### GaAs (zinc blende): adjusting the thickness of a film with (110) faces to set the ionisation energy

The task is to find the thickness of a film with (110) faces that gives GaAs (zinc blende) an ionisation energy of 4.930 eV within 0.020 eV. Each run is a PBE+D3(BJ) calculation in VASP. Before these calculations, the structures had been relaxed with PBEsol. Only 4, 8, 12.1 and 16.1 Å are available as settings for the runs.

At 4 Å, the first calculation gives 5.183 eV. The opening run was at the limit of the settings and gave too high a value. All other settings are therefore on the same side, and 12.1 Å came next. It returned 4.884 eV.

The target lies between the results at 4 Å and 12.1 Å, so the next run is at 8 Å, between the two. It gives 4.933 eV. That meets the target within the tolerance, and the search ends there.